Calculations with PBEsol in GPAW were made, one candidate at a time, to find which of 10 crystals of space group P2_1 that contain arsenic reached a band gap of 0.58 eV, within 0.04 eV. The table below lists the formation energy of the candidates, as obtained in earlier calculations.

```
candidate   formation energy (eV/atom)
Co2SbAsSe2                       -0.39
Na3AsSe2S2                       -0.73
Co2SbAsS2                        -0.50
SiAsPO7                          -1.88
Ir2SbAsS2                        -0.58
InCo2As                          -0.03
MnGaFeAs                         -0.17
MnAlFeAs                         -0.25
Pt2Bi3As                         -0.26
Co2As2PCl                        -0.34
```

Earlier results for crystals of space group P2_1 that contain arsenic showed that those with a higher formation energy mostly had a smaller band gap, and this guided the choice of candidates. Starting with MnAlFeAs, the band gap was found to be 0.00 eV. As the result lay below the target, Ir2SbAsS2 was taken next for its lower formation energy of -0.58 eV/atom, and it gave 1.11 eV. Based on a linear estimate from the last two results, the target corresponded to a formation energy of about -0.42 eV/atom. Next came Co2SbAsSe2, the nearest remaining candidate (-0.39 eV/atom), which gave 0.42 eV. A straight line through the last two results gave about -0.43 eV/atom for the formation energy at the target. The candidate left closest to this was Co2SbAsS2, at -0.50 eV/atom, and it gave 0.50 eV. The search ended without a match. Based on the results and the rule that guided the search, the wanted crystal should have had a formation energy between -0.58 eV/atom and -0.50 eV/atom, but none of the untried candidates fell in that range. The closest result was that of Co2SbAsS2, at 0.50 eV.